## Reaching a chosen volume per atom in RbTiCuN2 (P-4m2) by adjusting share of N replaced by P

At which share of N replaced by P does the volume per atom of RbTiCuN2 (P-4m2) reach 24.26 Å³, within 0.50 Å³? To answer this, calculations with MACE-MPA-0 in MACE 0.3.16 are run at several settings. In answering it, we can draw only on calculations at 0, 25, 50, 75 and 100 %, the settings at which runs are possible.

The first run, at 75 %, gives 23.33 Å³. So far the value is below the target. To learn which way to go, we make a second run at 50 %, and it returns 20.82 Å³.

Turning back to the other side follows from the last step having gone the wrong way. At 100 % the result is 25.89 Å³. In the end, no setting qualifies. The target of 24.26 Å³ falls between the results for the adjacent settings 75 % and 100 %, and both lie outside the tolerance. The closest result belongs to 75 %, namely 23.33 Å³, and linear interpolation between the two indicates that the target would be met at about 84 %.